The effective hole mass of SiGeAs2O (Cc) as a function of biaxial strain in the (100) plane

The question here: at what biaxial strain in the (100) plane does the effective hole mass of SiGeAs2O (Cc) reach 0.48 mₑ, within 0.01 mₑ? We answer it with PBEsol calculations in VASP 6.6.1. Calculations can be done at -3.6, -2.4, -1.2 and 0 % and at no other settings.

Our first calculation is at 0 %, and it gives 0.51 mₑ.

We started at the edge of the range and landed too high. From here the search can only go one way, so we try -2.4 %. This gives 0.43 mₑ.

Drawing a straight line through the last two results, we expect the target at about -0.9 %. At -1.2 %, the nearest setting we can use, the result is 0.46 mₑ.

Neither -1.2 % nor 0 % gives a result within the tolerance, although the target of 0.48 mₑ lies between them. Of the two, -1.2 % comes closest with 0.46 mₑ. Drawing a straight line between the two results, we would reach the target at about -0.7 %.